This section looks at the strain normal to the plane of ZrN (rock salt). We look for the biaxial strain in the (001) plane where it equals −0.6 %, within 0.1 %. All runs use PBEsol in VASP. Only the following settings are possible for the runs: -3, -1.5, +1.5 and +3 %.

At −1.5 %, the first run gives 0.6 %. It is known that a crystal that is stretched in a plane usually gets thinner across it. The current value is too high, so the next setting was +1.5 %. This run gave −0.5 %. So the target of −0.6 % is met within the tolerance. It took two runs.